## Screening of films that contain silver by work function

We search 10 films that contain silver for a work function of 4.42 eV, within 0.02 eV, calculating one candidate at a time with PBEsol in Quantum ESPRESSO.

Values of the mean nearest-neighbour distance for all candidates were available from earlier calculations and are collected below.

| candidate | crystal structure | film | mean nearest-neighbour distance (Å) |
|---|---|---|---|
| CoAg(11-20) | WC type | 8.0 Å | 2.437 |
| Cu2Ag(0001) | – | 7 Å, Cu at the surface | 2.655 |
| La2CuAgSi2(11-20) | P-6m2 | 6.4 Å | 2.609 |
| In3Ag2(10-10) | P-3m1 | 12.2 Å | 2.812 |
| LiAg2Sn(110) | Heusler | 9.3 Å | 2.776 |
| Ag3O4(010) | P2_1/c | 13.8 Å | 2.018 |
| CdAg3(100) | Pnnm | 10.0 Å | 2.854 |
| CuAgAuSn(11-20) | P3m1 | 8.4 Å | 2.567 |
| InAg2(0001) | – | 8 Å, Ag at the surface | 2.833 |
| Ag2F(11-20) | CdI2 type | 5.9 Å | 2.411 |

The choice is guided by earlier results for films that contain silver, in which a larger mean nearest-neighbour distance mostly coincides with a smaller work function.

For the first candidate, Ag2F(11-20), the work function comes out as 4.75 eV. The result exceeds the target. The next candidate therefore has a larger mean nearest-neighbour distance: La2CuAgSi2(11-20) (2.609 Å), which gives 3.69 eV. Joining the last two results by a straight line gives about 2.473 Å as the mean nearest-neighbour distance for the target. CoAg(11-20), with 2.437 Å, is nearest among those left and gives 4.29 eV. The search produced no match. Its rule and the results obtained narrow the required mean nearest-neighbour distance to between 2.411 Å and 2.437 Å, and no candidate still untested lies in that range. Of the crystals computed, CoAg(11-20) gave the closest value, 4.29 eV.